Screening of crystals of the NiAs type for a target minimum optical phonon frequency

Among 10 crystals of the NiAs type, which one reaches a minimum optical phonon frequency of 175.1 cm⁻¹ within 3.0 cm⁻¹? vdW-DF-C09 calculations in SIESTA 5.4.2 test one candidate at a time. The mean atomic mass of each candidate is already known:

```
candidate,mean atomic mass (u)
CaTe,83.8
TiGe,60.2
TiSn,83.3
TiSe,63.4
NiTe,93.1
SiGe,50.4
TiSi,38.0
TiS,40.0
MnTe,91.3
CoSe,69.0
```

For crystals of the NiAs type, earlier results link a higher mean atomic mass to a lower minimum optical phonon frequency in most cases. The choice of the next candidate follows this trend. First comes NiTe. Its minimum optical phonon frequency is 75.7 cm⁻¹. To raise the result, a crystal with a lower mean atomic mass is taken: SiGe (50.4 u). Its result is 130.9 cm⁻¹. The value is too low. With a lower mean atomic mass of 38.0 u, TiSi is next and gives 175.5 cm⁻¹. Its result meets the target of 175.1 cm⁻¹ within the tolerance, and the search among the crystals ends.